For CoNiRuSi6 (P3m1), find the pressure at which the mean nearest-neighbour distance comes to 2.2950 Å within 0.0040 Å. Each run is a calculation with PBE in VASP. The setting must be one of 0, 5, 10, 15 and 20 GPa, as no other runs are possible.

To begin, 0 GPa is tried, giving 2.3377 Å. So far the result is too high, and pressure usually brings the atoms closer together. This points to 10 GPa as the next setting. It gives 2.2932 Å. Since this lies within the tolerance of the target value, no further runs are needed. By interpolation, the setting for exactly 2.2950 Å is about 9.60 GPa.